Which biaxial strain in the (001) plane brings the mean nearest-neighbour distance of Co3Ni2Si10 (C2/m) to its target value

Our aim was to locate the biaxial strain in the (001) plane at which Co3Ni2Si10 (C2/m) has a mean nearest-neighbour distance of 2.3146 Å, allowing a deviation of 0.0020 Å, and we did this through a series of PBE calculations in VASP. The calculations could only be carried out at -2.4, -1.2, 0, +1.2 and +2.4 %, so the answer has to be read from these settings.

A first run at 0 % yielded 2.3083 Å. Since stretching a crystal usually moves its atoms apart, and the value found so far was too low, the search shifted to +1.2 %, where the result was 2.3148 Å.

The result matches the target of 2.3146 Å within the tolerance, and with two runs made the search was finished. Interpolating between the runs, we estimate that exactly 2.3146 Å would be reached at about +1.16 %.